Pressure as a means of setting the lattice parameter a of Nb (bcc)

For Nb (bcc), we seek the pressure that yields a lattice parameter a of 3.21 Å to within 0.01 Å, by means of EAM calculations in LAMMPS. No settings other than 0, 4, 8 and 16 GPa were included in the calculations.

An initial run at 0 GPa yields 3.31 Å.

The result to date is too high. It is established that pressure usually shortens the lattice parameters, so the search continues with 8 GPa, for which a value of 3.26 Å is obtained.

The last two runs, joined by a straight line, indicate a setting of about 16.0 GPa. The nearest available choice is 16 GPa, returning 3.22 Å.

Agreement with 3.21 Å is thus achieved within the tolerance, concluding the search after three runs.

The runs are tabulated below in the order in which they were made.

```
pressure (GPa),a (Å)
0,3.31
8,3.26
16,3.22
```